**Selecting from crystals that contain silver by formation energy**

Which of 13 crystals that contain silver has a formation energy of -0.429 eV/atom, within 0.030 eV/atom? We calculate the formation energy one candidate at a time with PBE in GPAW.

Here is the volume per atom of each candidate, as found in earlier calculations.

| candidate | structure | volume per atom (Å³) |
|---|---|---|
| Co2NiAg | Pmm2 | 12.73 |
| InAgS2 | R-3m | 20.31 |
| ZrAlCuAg | P4mm | 16.85 |
| CuAgSn | half-Heusler | 19.84 |
| Cd4CuAg7 | P-3m1 | 19.31 |
| Na3Ag5Se4 | P-43m | 23.23 |
| Na3Ag3Au2Se4 | Cm | 26.99 |
| KAgBr2 | P4/mmm | 27.45 |
| CoAg2Bi | Heusler | 19.38 |
| InAg5Sn2 | Pmm2 | 20.58 |
| CuAg5Sn2 | Pmm2 | 18.64 |
| Ag2SeBr6 | Fm-3m | 29.64 |
| MgCdAg2 | P4/mmm | 18.89 |

Among crystals that contain silver, a larger volume per atom has mostly gone with a lower formation energy in earlier results, which helps us decide what to try.

The search begins with MgCdAg2, which gives -0.170 eV/atom. Since the result is above the target, we pick a crystal with a larger volume per atom, namely Na3Ag5Se4 (23.23 Å³). It gives -0.436 eV/atom. This crystal is the one we were looking for, and the search stops here.